**The volume per atom of MgSe (wurtzite) as a function of strain along [11-20] under uniaxial stress**

Calculations with PET-MAD-S 1.6, run in UPET, are used to locate the strain along [11-20] under uniaxial stress at which the volume per atom of MgSe (wurtzite) comes to 26.23 Å³, with a tolerance of 0.01 Å³. Calculations are available at -2.25, -1.5, -0.75 and 0 % and at no other settings.

At −2.25 %, the starting point, the result is 26.16 Å³.

It is known that stretching a crystal usually gives it more volume. Given a value that is too low, the search turns to −1.5 %, where the result is 26.24 Å³. This lies within the tolerance of the target, and the search ends after two runs.